Calculations with PW91 in VASP 6.6.1, carried out for one candidate at a time, are used to find which of 11 crystals of space group R3 that contain oxygen has a band gap of 0.81 eV within 0.20 eV. All structures had been relaxed with PBEsol prior to the calculations reported here. The table below lists the candidates together with their known mean atomic mass.

```
candidate   mean atomic mass (u)
Ti2ZnCdO6                     37
Ti2FeRuO6                     35
MgZnSn2O6                     42
KLiBi2O6                      56
MgHf2ZnO6                     54
MgZnGe2O6                     33
MgZn3Cd2O6                    45
MgZnSi2O6                     24
NaLiBi2O6                     54
CsLiBi2O6                     65
Mg2Zn3CdO6                    38
```

The choice of candidates rests on a trend seen in earlier results for crystals of space group R3 that contain oxygen, where a higher mean atomic mass mostly comes with a smaller band gap. The initial calculation, for MgZnGe2O6, yields 3.05 eV. A result above the target calls for a crystal with a higher mean atomic mass. The next candidate, MgZn3Cd2O6 (45 u), gives 0.72 eV. The result matches the target of 0.81 eV within the tolerance, so this is the crystal that was looked for.